Which of these 11 crystals that contain hafnium has a formation energy of −1.8803 eV/atom, to within 0.0900 eV/atom? We work through them one at a time with PBEsol in VASP.

From earlier calculations we already know the mean nearest-neighbour distance of every candidate. Here they are:

| candidate | mean nearest-neighbour distance (Å) |
|---|---|
| HfTiSe4 (Cmmm) | 2.538 |
| Zr2HfTaO8 (C222) | 2.036 |
| Hf4CN2 (I4/mmm) | 2.224 |
| BaHf2PbO6 (Amm2) | 2.174 |
| Hf3C2N (Immm) | 2.278 |
| Sr3HfNb2O9 (Cmmm) | 2.179 |
| BaHfSi3O9 (P-6c2) | 1.739 |
| ZrHfMo2N4 (P4/mmm) | 2.192 |
| HfTi2CN2 (Imm2) | 2.135 |
| Sr2ZrHfO6 (P4mm) | 2.171 |
| HfCd2GeO6 (R3) | 1.982 |

Earlier results tell us that for crystals that contain hafnium, the formation energy is mostly higher when the mean nearest-neighbour distance is larger. That guides the choice here. First up is Hf4CN2, with a result of −1.4551 eV/atom. Above target, so we go to HfTi2CN2, whose mean nearest-neighbour distance is smaller at 2.135 Å. Result: −1.6334 eV/atom. A straight line through the last two results puts the target at a mean nearest-neighbour distance of about 2.012 Å. Of the candidates left, Zr2HfTaO8 comes nearest (2.036 Å), and it gives −3.2878 eV/atom. Closing this search with no result. The mean nearest-neighbour distance we need lies between 2.036 Å and 2.135 Å, judging from the results and from the rule we used to choose candidates. There is no candidate left untried in that range. Our best result was −1.6334 eV/atom, obtained for HfTi2CN2.